This section searches 9 crystals of space group Amm2 for one with a maximum zone-centre phonon frequency without LO shift of 226 cm⁻¹, within 20 cm⁻¹, calculating one candidate at a time with PET-OMAD-S in UPET.

Earlier calculations give the following values of volume per atom for the candidates.

| candidate | volume per atom (Å³) |
|---|---|
| Y3Mg3CuAg2 | 21.943 |
| HfSi3C4 | 11.712 |
| ZrHf3CN3 | 11.687 |
| Ti3Nb3Si4 | 15.181 |
| TaNbVN3 | 9.950 |
| Hg4TeSe2S | 29.355 |
| Zn3GaPt3Sn | 15.335 |
| TiSi3C4 | 11.029 |
| ZrSi3C4 | 11.806 |

Among crystals of space group Amm2, a larger volume per atom has mostly gone with a lower maximum zone-centre phonon frequency without LO shift in earlier results, and the search uses this as a guide.

For TiSi3C4, the first candidate, the result is 802 cm⁻¹.

Since the result is too high, the next candidate has a larger volume per atom. Y3Mg3CuAg2, with 21.943 Å³, gives 283 cm⁻¹.

The next candidate, Hg4TeSe2S, has a larger volume per atom (29.355 Å³), as the last result was too high. It gives 232 cm⁻¹.

That is close enough to 226 cm⁻¹, so the search stops after three runs.